### Setting the Fermi velocity of PdPtTe2 (P-3m1) with the pressure: a worked example

In this example we search for a value of the pressure. At that value, the Fermi velocity of PdPtTe2 (P-3m1) should be 5.848 ×10⁵ m/s, give or take 0.006 ×10⁵ m/s. We use PBEsol in FLEUR MaX-R8.1 for every run. Only the following settings can be chosen for a run: 0, 1, 2, 3 and 4 GPa.

At 0 GPa, the first calculation yields 5.755 ×10⁵ m/s.

A result that is too low at the outermost setting leaves only one direction open. The subsequent run therefore used 1 GPa, for which the value was 5.804 ×10⁵ m/s.

From the last two runs, a linear estimate gives about 1.9 GPa. The nearest available setting is 2 GPa. It yields 5.828 ×10⁵ m/s.

A straight line through the two latest points crosses the target at roughly 2.8 GPa. So we go to 3 GPa, the nearest setting. This gives 5.849 ×10⁵ m/s.

The result is close enough to the target of 5.848 ×10⁵ m/s. We can stop the search now.